Finding the right thickness of a film with (110) faces for the minimum direct gap of CdSe (zinc blende)

In this part we want to find the thickness of a film with (110) faces at which the minimum direct gap of CdSe (zinc blende) reaches 2.256 eV, within 0.020 eV. To answer this we ran calculations with HSE06@PBE in GPAW. We did not relax the structures in this step. They had already been relaxed with PBEsol. Our choice was restricted to the settings we could actually run, which were 6.5, 8.6, 10.8 and 12.9 Å.

The first run, at 12.9 Å, gives 1.914 eV.
The value from the first run, at the extreme setting, was too low. With only one direction left to go, we moved on to 8.6 Å. This run gave 2.150 eV.
The last step went the right way but not far enough, so we went on to 6.5 Å. It gives 2.268 eV.
This is close enough to 2.256 eV, and we are done after three runs.